This brief seeks the pressure that brings the density of CaTe (rock salt) to 4.58 g/cm³ within 0.01 g/cm³, using PBEsol in Quantum ESPRESSO. Runs can be performed only at 0, 0.5, 1 and 1.5 GPa.

First run: 4.53 g/cm³ at 0.5 GPa. Because pressure raises the density, a value that is too low points towards 1 GPa. That setting yields 4.58 g/cm³. With 4.58 g/cm³ at 1 GPa, the target of 4.58 g/cm³ is reached after two runs.